Among 10 crystals that contain tin, we look for one whose effective electron mass equals 0.18 mₑ to within 0.01 mₑ. The effective electron mass is calculated with PBEsol in GPAW, one candidate after another. All crystal structures had first been relaxed with rev-vdW-DF2, and the calculations were then carried out on those structures.

From earlier calculations we already know the minimum direct gap of each candidate, as listed in the following table.

```
candidate	structure	minimum direct gap (eV)
SrSnO2	P4mm	1.25
Sn2Pb2Te3Se	Pm	0.50
GeSnSeS	Pm	0.83
Ge7SnSe6S2	Pm	0.80
Ge3SnSe2S2	Pm	0.95
GeSn3O4	Cm	1.61
BaSnO2	P4mm	1.15
GeSnS2	Pmc2_1	1.15
Sn4SeS3	Pm	0.78
Ge3SnSe3S	Pm	0.78
```

Since earlier results for crystals that contain tin mostly pair a larger minimum direct gap with a larger effective electron mass, we can use the minimum direct gap to steer the search among these candidates.

Beginning with Ge3SnSe2S2, we find an effective electron mass of 0.22 mₑ.

This is too high, so a crystal with a smaller minimum direct gap is chosen next: Sn4SeS3, with a minimum direct gap of 0.78 eV. It gives 0.21 mₑ.

Since the result is too high, Sn2Pb2Te3Se comes next. Its minimum direct gap of 0.50 eV is smaller. The calculation gives 0.18 mₑ.

Since this is within the tolerance of the target, this crystal is the one we were looking for.